The target is an effective hole mass of 1.6 mₑ, within 0.1 mₑ. There are 10 crystals that contain zinc to choose from. Candidates are calculated one by one, using r2SCAN in the unnamed code.

The table below shows the band gap for each candidate. These values come from earlier calculations.

<table>
<tr><th>candidate</th><th>structure</th><th>band gap (eV)</th></tr>
<tr><td>Mg2Zn2CdS5</td><td>Imm2</td><td>2.657</td></tr>
<tr><td>Mg2ZnHgS4</td><td>I-42m</td><td>2.186</td></tr>
<tr><td>Zn2AlGaIn2O8</td><td>R3m</td><td>2.011</td></tr>
<tr><td>Zn3Ga3SbAs2S3</td><td>Cm</td><td>1.073</td></tr>
<tr><td>Zn2Cd3Te5</td><td>R3m</td><td>1.202</td></tr>
<tr><td>Zn2GaCuS4</td><td>I-42m</td><td>1.748</td></tr>
<tr><td>Zn2Pb3Te4Se</td><td>C2/m</td><td>0.538</td></tr>
<tr><td>ZnSiO3</td><td>Ibam</td><td>4.041</td></tr>
<tr><td>MgZnSi2Sb2As2</td><td>C2</td><td>0.767</td></tr>
<tr><td>ZnAu2GeTe2Se2</td><td>P1</td><td>1.354</td></tr>
</table>

Among crystals that contain zinc, a larger band gap mostly goes with a larger effective hole mass. Earlier results show this. We use it to pick the next candidate.

First comes Mg2Zn2CdS5. Its result is 0.7 mₑ. The value is too low. The next crystal, ZnSiO3, has a larger band gap: 4.041 eV. It gives 1.6 mₑ. This is the crystal we were looking for.